A crystal with a target mean nearest-neighbour distance among crystals of space group I-4m2

The target is a mean nearest-neighbour distance of 2.5397 Å, within 0.0200 Å, among 9 crystals of space group I-4m2. Each candidate's mean nearest-neighbour distance is calculated in turn with PW91 in GPAW.

Each candidate's mean atomic mass is known beforehand and listed here.

| candidate | mean atomic mass (u) |
|---|---|
| Al2InSb2As | 81.2 |
| TiSi | 38.0 |
| GaSi | 48.9 |
| ScGeSbTe4 | 107.1 |
| AlIn2P3 | 58.3 |
| Al2GaSb2As | 73.7 |
| Al3As2N | 40.8 |
| SiGe | 50.4 |
| AlIn2N3 | 49.8 |

Earlier results for crystals of space group I-4m2 point to a rule that holds for most of them: a higher mean atomic mass goes with a larger mean nearest-neighbour distance. The candidates were picked on that basis.

Al3As2N comes first. The calculation gives 2.2321 Å. That is too low, so the next candidate has a higher mean atomic mass: Al2GaSb2As, at 73.7 u. It gives 2.5985 Å. Above the target. AlIn2P3 has a lower mean atomic mass, 58.3 u, and gives 2.4843 Å. The search is done and did not find the crystal. Judging from the rule and the three runs made, it should have a mean atomic mass between 58.3 u and 73.7 u, and none of the candidates not yet tried lies between those values. Of what was computed, AlIn2P3 came closest at 2.4843 Å.